## Matching a target band gap within crystals that contain scandium

Target: a band gap of 1.001 eV, within 0.100 eV. Candidates: 8 crystals that contain scandium. I calculate them one by one with PBE, in FLEUR. I already have the mean atomic mass for each candidate. It is listed here:

| candidate | structure | mean atomic mass (u) |
|---|---|---|
| ScNbO4 | Cmmm | 33.6 |
| Sc2TaNbO8 | Cmmm | 41.0 |
| Sc2AlInN4 | Cmmm | 36.0 |
| ScCoTe | half-Heusler | 77.2 |
| CaSc2SnO6 | R-3 | 34.5 |
| ScHf2Nb | Pmm2 | 123.7 |
| Lu2Sc3N5 | Immm | 55.5 |
| ScTaO4 | P-4m2 | 48.3 |

I rely on a trend seen in earlier results for crystals that contain scandium: a higher mean atomic mass usually means a smaller band gap.

1. The first calculation, for CaSc2SnO6, gives 3.797 eV.
2. Too high. Moving to a higher mean atomic mass, the next choice is ScCoTe (77.2 u), which yields 0.888 eV.
3. That is below the target. Next is Lu2Sc3N5, with a lower mean atomic mass of 55.5 u. Result: 0.000 eV.
4. The rule of thumb fails for Lu2Sc3N5: its result moved away from the target. The mean atomic mass alone is not enough. I continue. Because the last result was too low, Sc2AlInN4, with a lower mean atomic mass of 36.0 u, was calculated next and gave 0.950 eV.

This crystal fits, which ends the search.